This search concerned the biaxial strain in the (0001) plane needed for In5SbP4 (R3m) to reach a volume per atom of 26.77 Å³, within 0.05 Å³. The volume per atom was calculated with PBEsol, using VASP. The calculations were restricted to the settings -3, -2, -1 and 0 %, and no other values were accessible.

The search began at 0 %, which gave 27.12 Å³.

At this stage the result was too high. It is known that stretching a crystal usually gives it more volume, so the search moved to -1 %. There the value was 26.74 Å³.

That value was close enough to 26.77 Å³, and no further runs were made. In total the search took two runs.

Interpolation between the runs put the setting for exactly 26.77 Å³ at about -0.92 %.